## Screening crystals that contain aluminium for a chosen effective electron mass

The question in this part is which of 9 crystals that contain aluminium has an effective electron mass of 0.179 mₑ, within 0.040 mₑ, where the effective electron mass is calculated for one candidate at a time with PBEsol in SIESTA 5.4.2. All calculations were done on structures that had previously been relaxed with r2SCAN. Earlier calculations provide the band gap of all the candidates, and these values are collected in the following table.

| candidate | band gap (eV) |
|---|---|
| YAl2Ga3N6 (P-4m2) | 1.64 |
| BaAl2SnO6 (R32) | 0.34 |
| Sc2AlIn2N5 (R3m) | 0.90 |
| La2AlBiO6 (C2/m) | 2.44 |
| LaYAl2O6 (R3) | 3.93 |
| Al2SiGeO7 (Cm) | 3.63 |
| TaNbAl2O8 (Cm) | 3.59 |
| BaTiAl2O6 (P4/mmm) | 0.40 |
| ScAl2Ga3N6 (P-4m2) | 2.38 |

The choice of candidates was guided by earlier results for crystals that contain aluminium, which show that those with a larger band gap mostly have a larger effective electron mass as well.

Starting with BaTiAl2O6, the effective electron mass comes out as 0.886 mₑ. The value is above the target, so the search moves to a candidate with a smaller band gap. This is BaAl2SnO6, whose band gap is 0.34 eV, and it gives 0.191 mₑ. This meets the target of 0.179 mₑ within the tolerance, so the search ends with this crystal after two runs.